Screening of films with (010) faces for a target surface energy

Among 11 films with (010) faces, a crystal with a surface energy of 0.402 J/m², within 0.060 J/m², is sought. Candidates are calculated one after the other with PBE+D3(BJ) in CP2K 2026.2. The following table lists the mean nearest-neighbour distance of the candidates, taken from earlier calculations.

| candidate | crystal structure | film | mean nearest-neighbour distance (Å) |
|---|---|---|---|
| Ga2SiGeO7(010) | Cm | 8.1 Å | 1.75 |
| SiGeC(010) | Imm2 | 5.1 Å | 2.02 |
| AlAgSeS(010) | Cc | 12.5 Å | 2.36 |
| Ga2Se3(010) | Cc | 5.8 Å | 2.38 |
| CuSn4(010) | Ccce | 12.1 Å | 2.76 |
| GaIn2Sb2P(010) | Imm2 | 6.7 Å | 2.63 |
| Al2GaN3(010) | Imm2 | 18.7 Å | 1.88 |
| Al2GaAs2P(010) | Imm2 | 6.0 Å | 2.41 |
| Te(010) | Pm-3m | 6.8 Å | 3.07 |
| BiSb3Te4Se2(010) | Cm | 4.2 Å | 2.74 |
| Al3Ag(010) | C2/m | 4.4 Å | 2.74 |

In choosing candidates, use is made of earlier results for films with (010) faces, in which a lower surface energy was mostly found where the mean nearest-neighbour distance was larger. A first calculation was made for AlAgSeS(010), giving 0.606 J/m². Since the result was too high, Al2GaAs2P(010) was chosen next for its larger mean nearest-neighbour distance of 2.41 Å. A value of 1.051 J/m² was obtained. Contrary to the rule of thumb, Al2GaAs2P(010) gave a value further from the target, which shows that the mean nearest-neighbour distance does not decide the matter alone. The search was then continued. Since the result was too high, CuSn4(010) was chosen next for its larger mean nearest-neighbour distance of 2.76 Å. A value of 0.613 J/m² was obtained. From a straight line through the last two points, the target is expected at a mean nearest-neighbour distance of about 2.93 Å. The run was made for Te(010), whose mean nearest-neighbour distance of 3.07 Å is closest, giving 0.397 J/m². With this result, the crystal sought is identified, and the search is stopped.